Target: a density of 9.60 g/cm³ ± 0.01 g/cm³ for CoAg (R-3m). Parameter varied: biaxial strain in the (0001) plane. Method: EAM, LAMMPS. The available settings are limited to -0.8, 0, +0.8 and +1.6 %, and each run uses one of these.

Starting at 0 %, the calculation yields 9.69 g/cm³.

At this stage the result is too high, and stretching a crystal usually lowers its density. Setting +1.6 % is therefore run next. It gives 9.51 g/cm³.

Estimate (straight line through the last two runs): about +0.80 %. Next run at +0.8 %, nearest available. Result: 9.60 g/cm³.

This meets the target of 9.60 g/cm³ within the tolerance, and the search stops here.